Our task is to find the strain along [100] under uniaxial stress at which NbAlO4 (C2/m) has a transverse strain of 0.37 %, within 0.07 %. Calculations with PBEsol, run in VASP, will answer it. The choice is restricted to -2.4, -1.2, +1.2 and +2.4 %, since these are the only settings at which a run can be made.

The search opens with a run at +2.4 %, which gives -0.65 %. So far the value is too low. Physics gives a clear hint here: a crystal that is stretched in one direction usually shrinks across it. Following that hint, we move to +1.2 % and obtain -0.33 %. A linear estimate from the last two runs puts the target near -1.4 %. The nearest setting we can use is -1.2 %, and it gives 0.34 %. That is close enough to the target of 0.37 %, so we stop.